For Mg2Zn3O5 (Imm2), we look for the biaxial strain in the (010) plane at which the density comes to 4.51 g/cm³, allowing 0.01 g/cm³ either way. We use SevenNet-0 in SevenNet 0.13.0 for each calculation. Only the settings -3, -1.5, 0, +1.5 and +3 % can be used for the runs, so we have to pick from this list.

The calculation at 0 % comes first and gives 4.36 g/cm³.
The current result is too low. We can use what we know, namely that stretching a crystal usually lowers its density, to pick -3 % as the next setting. It gives 4.51 g/cm³.
That is close enough to the target of 4.51 g/cm³, so the search stops here after two runs.